One candidate at a time, r2SCAN calculations in VASP give the mean nearest-neighbour distance of 14 crystals that contain hafnium until one reaches 1.9883 Å, within 0.0300 Å. The mean atomic mass is already known for every candidate:

```
candidate    structure  mean atomic mass (u)
Zr3Hf3SN6O2         Cm                 63.82
Hf3Nb2N5          C2/m                 79.13
Hf5Ge2SnC2         R3m                118.04
HfVO4             R-3m                 48.90
ZrHfTi2N2         Amm2                 65.58
Ca2HfO4           Pbam                 46.09
Hf3NbO8          Pm-3m                 63.03
HfVF6            Fm-3m                 42.93
HfWN2             P3m1                 97.59
HfTiTe4           Cmmm                122.79
Hf3Nb2Se10      I4/mmm                100.73
Sr2ZrHfP4          P-1                 71.11
HfSiO4            Cmmm                 45.10
HfTa2NbV2C4         Pm                 78.32
```

Earlier results for crystals that contain hafnium show that a higher mean atomic mass mostly goes with a larger mean nearest-neighbour distance. This guides the choice.

1. Starting with Ca2HfO4 gives 2.1593 Å.
2. The last result is above the target, so the search moves to a lower mean atomic mass. HfVF6, with 42.93 u, gives 1.9982 Å.

This is the crystal that was looked for.